### Step by step: reaching a chosen band gap in MgZnSn2O6 (R3) by changing the biaxial strain in the (0001) plane

At which biaxial strain in the (0001) plane does the band gap of MgZnSn2O6 (R3) reach 2.73 eV, within 0.02 eV? We answer this with calculations using r2SCAN+D3(BJ) in the unnamed code. The geometry of each crystal comes from an earlier relaxation with PBEsol, a separate method. Runs are available at -1.5, -0.75, 0, +0.75 and +1.5 % and at no other settings.

Starting at −1.5 %, the calculation returns 2.79 eV.

The value from the first run, made at the end of the range, is too high. The remaining settings all lie on one side, so 0 % comes next. It yields 2.65 eV.

A straight line through the last two runs reaches the target at about −0.86 %. The nearest available setting is −0.75 %, which gives 2.72 eV.

That is within the tolerance, and no further runs are needed.